**A target minimum direct gap among crystals that contain phosphorus**

Goal: a minimum direct gap of 2.62 eV (tolerance 0.07 eV) among 11 crystals that contain phosphorus. Method: TASK in GPAW 26.7.0, one candidate per run. The geometries come from a prior relaxation with PBEsol.

The table below lists the mean atomic mass of each candidate, which was already known.

| candidate | structure | mean atomic mass (u) |
|---|---|---|
| Ga4SbAsP2 | I-4 | 67.19 |
| Al3AsP2 | P3m1 | 36.30 |
| Al3SbP2 | I-4m2 | 44.11 |
| Ga3SbP2 | I-4m2 | 65.48 |
| ZrCoP | half-Heusler | 60.38 |
| In2AsP | I-42d | 83.88 |
| NiP2 | C2/c | 40.21 |
| In3CuP2Te2 | P-4m2 | 90.64 |
| ZnSnP2 | I-42d | 61.51 |
| InP | zinc blende | 72.90 |
| KZnP | P6_3/mmc | 45.15 |

For crystals that contain phosphorus, earlier results show that a higher mean atomic mass mostly goes with a smaller minimum direct gap, and I choose the next candidate on that basis. My first calculation was for Al3AsP2. It gave 3.52 eV. The result is above the target. Next came ZrCoP, with a higher mean atomic mass of 60.38 u, which gave 2.47 eV. To bring the value up, I picked KZnP, with a lower mean atomic mass (45.15 u), and got 2.62 eV. This is the crystal the search was meant to find, and no further candidates need checking.